In this part I wanted to find out at which strain along [001] under uniaxial stress the transverse strain of Co3PdB2 (Fmm2) reaches 0.6 %, within 0.1 %. To answer this I ran calculations with PET-OMat-S in UPET 0.3.1. The settings available to me were -3, -1.5, +1.5 and +3 %, and no others.

The first calculation was at +1.5 %, and the result was -0.5 %.
Because a crystal that is stretched in one direction usually shrinks across it, and my value was too low, I tried -1.5 % next and obtained 0.6 %.
The result is within the tolerance, which ended the search after two runs.